**Target change in volume per atom for Al4CuPt (Cmmm): search over pressure**

Goal: a change in volume per atom of −2.37 % for Al4CuPt (Cmmm), within 0.30 %, by varying the pressure. All runs use PBEsol in VASP. Runs are possible only at 3, 6, 9 and 12 GPa.

Starting at 9 GPa, the result is −6.46 %. The value is too low. With only one run the direction is unknown, so the next run probes 12 GPa and gives −8.19 %. Drawing a straight line through the last two runs puts the target at about 1.9 GPa. The run at 3 GPa, nearest to it, gives −2.42 %. The tolerance is met, which completes the search after three runs.